The goal is the thickness of a film with (11-20) faces at which MgO (wurtzite) has an electron affinity of 2.143 eV, to within 0.005 eV. Runs use HSE06+D3(BJ) in VASP. Structure relaxation was done earlier, with PBEsol. Settings available for runs: 5, 6.6, 8.3 and 9.9 Å. Intermediate values are not covered.

The first run, at 8.3 Å, gives 2.158 eV.

The result lies above the target. To find the direction, a second run at 5 Å follows, giving 2.243 eV.

The last step went the wrong way, so the next run is at 9.9 Å, on the other side. It gives 2.145 eV.

This is within the tolerance, so the search ends.